I want to find, among 11 crystals of space group P4/mmm that contain platinum, one with a Debye temperature of 435.8 K within 8.0 K. Each candidate is calculated separately with SevenNet-l3i5 in SevenNet 0.13.0. I start from the mean nearest-neighbour distances found in earlier calculations, listed here for each candidate.

| candidate | mean nearest-neighbour distance (Å) |
|---|---|
| Co2Ni5Pt | 2.4994 |
| MnPt | 2.7216 |
| Fe3Pt2 | 2.6065 |
| Pt2SeS | 2.5916 |
| Fe7Pd6Pt | 2.6636 |
| AuPt | 2.8522 |
| NiPtRu2 | 2.6614 |
| Co2NiPt | 2.5315 |
| Mn2CoPt | 2.5666 |
| Ni5Pd2Pt | 2.5827 |
| Fe5Co4Pt | 2.4016 |

Among crystals of space group P4/mmm that contain platinum, a larger mean nearest-neighbour distance has mostly gone with a lower Debye temperature in earlier results, and this guides my choice. For NiPtRu2, my first candidate, I obtain 313.3 K. To bring the value up I need a smaller mean nearest-neighbour distance, so I calculate Co2Ni5Pt (2.4994 Å) and find 438.2 K. With this I have found the crystal for the target of 435.8 K after two runs.